## Screening films with (11-20) faces for a target electron affinity

This workflow searches 9 films with (11-20) faces for an electron affinity of 4.5 eV, accepting results within 0.1 eV. Each candidate is calculated in turn with PBEsol in VASP. Each candidate's band gap has already been calculated. The values are summarised in the table below.

```
candidate,crystal structure,film,band gap (eV)
ZnCdHgSe3(11-20),P3m1,4.2 Å,1.721
BaS(11-20),NiAs type,8.7 Å,2.056
In2SbAs(11-20),R3m,11.2 Å,0.548
ZnGeAsP(11-20),R3m,7.8 Å,0.372
AlGa3Sb4(11-20),P3m1,6.5 Å,0.434
ZnSiCS(11-20),–,"8 Å, S at the surface",0.750
La3YO6(11-20),P3m1,7.7 Å,2.880
ZnSiSbAs(11-20),–,"8 Å, As at the surface",0.282
Al4GaSb5(11-20),R3m,4.4 Å,1.289
```

The search draws on a trend seen in earlier results for films with (11-20) faces, where a larger band gap mostly comes with a smaller electron affinity. The calculation for BaS(11-20), the first candidate, yields an electron affinity of 2.1 eV. As the value falls short of the target, a crystal with a smaller band gap is chosen next. This is ZnSiSbAs(11-20), at 0.282 eV, and the result is 4.6 eV. This is the crystal the search was looking for, so it ends here.